## Adjusting the lattice parameter a of AlNi2Cu4Pt (R-3m) by varying the pressure

A search was made for the pressure at which the lattice parameter a of AlNi2Cu4Pt (R-3m) equals 4.021 Å to within 0.004 Å, using PBEsol as implemented in VASP. Only the settings 0, 3, 6 and 12 GPa can be examined, as the runs are restricted to these values.

The first calculation, at 12 GPa, gives 3.986 Å. Because pressure usually shortens the lattice parameters, a result that is too low points to the side of the range where 3 GPa lies, and the run at that setting gave 4.040 Å. The straight line connecting the two latest results crosses the target at about 6.2 GPa, and the nearest available choice, 6 GPa, gives 4.021 Å. That result falls within the tolerance, which brought the search to an end.

The following table gathers all of the runs described above, arranged in the order in which they were made.

```
pressure (GPa)  a (Å)
12              3.986
3               4.040
6               4.021
```